We want to find, among 17 crystals that contain tin, one with a transverse speed of sound of 3.13 km/s (within 0.10 km/s). Each candidate is calculated in turn using PET-OMat-S in UPET.

The table below lists the mean nearest-neighbour distance of each candidate, as known from earlier calculations.

| candidate | mean nearest-neighbour distance (Å) |
|---|---|
| NiAuSn (I4/mmm) | 2.702 |
| HfSi5SnC5 (P3m1) | 1.972 |
| Mn4Co2SiSn (P-4m2) | 2.477 |
| CdSnP2 (I-42d) | 2.561 |
| Si5SnPbC5 (P3) | 1.999 |
| Mn2CoCuGeSn (P3m1) | 2.524 |
| HfCuSn (P6_3/mmc) | 2.749 |
| Sn2PbC3 (P3m1) | 2.213 |
| Si2Ge3SnN8 (Imm2) | 1.929 |
| CoAg2Sn2 (P-6m2) | 2.684 |
| Ni3Au5Sn8 (P-3m1) | 2.671 |
| YPtSn (half-Heusler) | 2.883 |
| Si3Ge4SnC8 (Fmm2) | 1.955 |
| GeSnPb6C4 (C2) | 2.445 |
| Cd2CuAg3Sn2Se8 (C2) | 2.571 |
| PtSn3Se2S6 (R-3m) | 2.513 |
| Si7Sn (Pm) | 2.390 |

To choose the next candidate, it helps that for crystals that contain tin a larger mean nearest-neighbour distance has mostly gone with a lower transverse speed of sound in earlier results. Starting with Si7Sn, the calculated transverse speed of sound is 4.11 km/s. The value is above the target. A crystal with a larger mean nearest-neighbour distance is needed, so I took Cd2CuAg3Sn2Se8 (mean nearest-neighbour distance of 2.571 Å), and it gives 1.66 km/s. Drawing a straight line through the last two points, the target corresponds to a mean nearest-neighbour distance near 2.462 Å. The nearest remaining crystal is Mn4Co2SiSn (2.477 Å), which gives 3.22 km/s. With this result the crystal counts as a match for 3.13 km/s, and no further candidates need to be checked.